# Which of the crystals that contain lithium has the wanted band gap

There are 12 crystals that contain lithium to choose from. We want one whose band gap is 2.371 eV, within 0.200 eV, and we calculate one candidate at a time with LDA in ABINIT. Each candidate comes with a known mean atomic mass, as listed here.

| candidate | structure | mean atomic mass (u) |
|---|---|---|
| NaLiTa2O6 | Cmmm | 48.78 |
| LiCl | CsCl type | 21.20 |
| LiAgS | half-Heusler | 48.96 |
| LiAl2Pt | Heusler | 64.00 |
| LiBeAs | P4/nmm | 30.29 |
| LiAg2Si | Heusler | 62.69 |
| LiH | rock salt | 3.97 |
| LiCl | rock salt | 21.20 |
| LiBeSb | P4/nmm | 45.90 |
| LiInGe | half-Heusler | 64.80 |
| LiAlC | half-Heusler | 15.31 |
| CsLiO | P6_3/mmc | 51.95 |

For crystals that contain lithium, earlier results suggest a pattern. Where the mean atomic mass is higher, the band gap is mostly smaller. We let this guide the search.

First in line is LiCl (CsCl type). The calculated band gap is 4.507 eV. We are above the target, so the next crystal should have a higher mean atomic mass. NaLiTa2O6 fits, with 48.78 u, and gives 2.382 eV. That value is near enough to the target, and we stop here with this crystal.